## Which of the crystals of 5 elements has the wanted effective hole mass

Which of 9 crystals of 5 elements has an effective hole mass of 0.38 mₑ, within 0.03 mₑ? The effective hole mass is calculated for one candidate at a time. The calculations use LDA in SIESTA 5.4.2. The structures came from an earlier relaxation. That relaxation used PBEsol.

We start from known values. Earlier calculations give the band gap of all candidates, listed here.

```
candidate               band gap (eV)
KLiTaNbS6 (R3)                   0.49
Al2In2SbAsP2 (Pm)                0.36
Sc2AlGa3PN5 (P3)                 2.23
Al2GaIn2As2P3 (Pm)               0.65
Ba2SrZr2Nb2O12 (R-3m)            2.02
Y2Sc2GaInN6 (C2)                 1.01
ZnBeGeSnP4 (I-4)                 1.01
Al3GaInAs2P3 (Pm)                0.96
Mg3Zn3Cd4Hg2S12 (P31m)           1.33
```

Among crystals of 5 elements, a larger band gap mostly goes with a larger effective hole mass. Earlier results show this. We use it to pick the next candidate.

The first candidate is Ba2SrZr2Nb2O12. Its effective hole mass comes out at 1.31 mₑ.

The result is above the target. A crystal with a smaller band gap is needed. Al2GaIn2As2P3 has a band gap of 0.65 eV, and it gives 0.21 mₑ.

Use a straight line through the two latest results. It suggests a band gap of about 0.86 eV. The nearest candidate left is Al3GaInAs2P3, at 0.96 eV. It gives 0.29 mₑ.

Draw a straight line through the last two results. It reaches the target near a band gap of 1.31 eV. The closest remaining candidate is Mg3Zn3Cd4Hg2S12, with 1.33 eV. Its result is 0.39 mₑ.

The value lies within the tolerance. The crystal we wanted has been found.